I want to find, among 12 crystals of space group R3m that contain phosphorus, one with a formation energy of -0.236 eV/atom, within 0.020 eV/atom. I compute the candidates one after another with PBEsol in CP2K 2026.2.

For every candidate I already have the mean atomic mass:

```
candidate,mean atomic mass (u)
KPO3,24
Al8Sb4As3P,60
In5Sb3AsP,105
K4CdAsP,54
SnPbPCl,98
Al2BiP,73
CdPbP2,95
AlGaAsP,51
Al2GaIn2P5,51
Al2B3P5,24
In5AsP4,77
Al2SbP,52
```

For crystals of space group R3m that contain phosphorus, earlier results show the mean atomic mass and the formation energy mostly rising together: a higher mean atomic mass, a higher formation energy. I choose the candidates with this in mind. For the first candidate, K4CdAsP, the result is -0.367 eV/atom. The value is below the target. I move to Al8Sb4As3P, whose mean atomic mass is higher (60 u), and obtain -0.237 eV/atom. That matches the target of -0.236 eV/atom within the tolerance, and I stop after two runs.